Which of 10 films with (110) faces has a band gap of 2.4 eV, within a tolerance of 0.2 eV? To answer this, the band gap is computed for each candidate in turn with r2SCAN in the unnamed code.

The mean nearest-neighbour distances of the candidates are known from previous calculations and are given below.

```
candidate        crystal structure    film  mean nearest-neighbour distance (Å)
BaSrSi4(110)                C222_1   6.7 Å                                 2.63
Sc2PtIr(110)                P4/mmm   9.1 Å                                 2.73
Hf2InPt2Sb(110)              I-42d   8.9 Å                                 2.68
BeO(110)                  P4_2/mnm   8.2 Å                                 1.57
ThGeO4(110)               I4_1/amd  12.8 Å                                 1.85
Ra(110)                        bcc  17.9 Å                                 4.52
TiO2(110)                   rutile  13.0 Å                                 1.86
Ag4TeSe5(110)                 I4/m   6.2 Å                                 2.67
ScPdSb(110)           half-Heusler   4.4 Å                                 2.58
InAgSe2(110)                 I-42d   6.4 Å                                 2.56
```

Prior results for films with (110) faces suggest that the band gap is mostly smaller where the mean nearest-neighbour distance is larger, and the search makes use of this relation.

1. The search begins with BaSrSi4(110), for which the calculation gives 0.0 eV.
2. As the result is too low, ThGeO4(110) is chosen next, its mean nearest-neighbour distance of 1.85 Å being smaller. It produces 4.2 eV.
3. A linear estimate from the last two results puts the target near a mean nearest-neighbour distance of 2.18 Å. Of the candidates still available, TiO2(110), at 1.86 Å, is closest, and its calculation yields 2.5 eV.

This crystal is therefore the one sought, and the search concludes.